Which of the crystals that contain germanium has the wanted band gap

The question here is which of 10 crystals that contain germanium has a band gap of 0.90 eV, within 0.06 eV. The band gap is calculated with TASK in GPAW, one candidate at a time. The atomic positions and cell shapes were taken from a prior relaxation with rev-vdW-DF2.

The following table lists the known mean atomic mass of each candidate.

\begin{tabular}{lr}
\hline
candidate & mean atomic mass (u) \\
\hline
InGe2BiS5 (P3m1) & 70 \\
GePSe3 (C2/m) & 68 \\
Sc2Ge2Te5 (P-3m1) & 97 \\
GeSnO2 (Cmc2\_1) & 56 \\
Ge2SeS (P2\_1/c) & 64 \\
InTlGeI3Cl3 (R3m) & 98 \\
ScGe2SbSe5 (P3m1) & 79 \\
Ge2SeS (Amm2) & 64 \\
ZnGeO2 (Cmc2\_1) & 43 \\
GeBi2Sb2Se7 (P3m1) & 107 \\
\hline
\end{tabular}

We rely on a trend seen in earlier results for crystals that contain germanium. Those with a higher mean atomic mass mostly have a smaller band gap. First we calculate GeBi2Sb2Se7, which gives 0.72 eV. Since the value falls short of the target, InTlGeI3Cl3 was taken next because of its lower mean atomic mass of 98 u. The result is 0.47 eV. With InTlGeI3Cl3 the value moved the wrong way, despite its mean atomic mass. Other factors matter too, and the search goes on. Since the value falls short of the target, ScGe2SbSe5 was taken next because of its lower mean atomic mass of 79 u. The result is 0.86 eV. This crystal is the one the search was for. It took three runs to find it.